### Which thickness of a film with (001) faces gives Na3PS4 (I-43m) the wanted ionisation energy

The target is an ionisation energy of 5.753 eV for Na3PS4 (I-43m), within 0.004 eV, and the setting to find is the thickness of a film with (001) faces. The runs used PBEsol in GPAW. Settings other than 6.9, 10.4, 13.8 and 17.3 Å cannot be run.

Starting at 13.8 Å gives 5.742 eV. That is too low, and one run does not show which way to go, so the second run is at 6.9 Å. It gives 5.956 eV.

With the target between the results at 6.9 Å and 13.8 Å, the next setting is 10.4 Å, giving 5.753 eV. That is close enough to 5.753 eV, so no further runs are needed.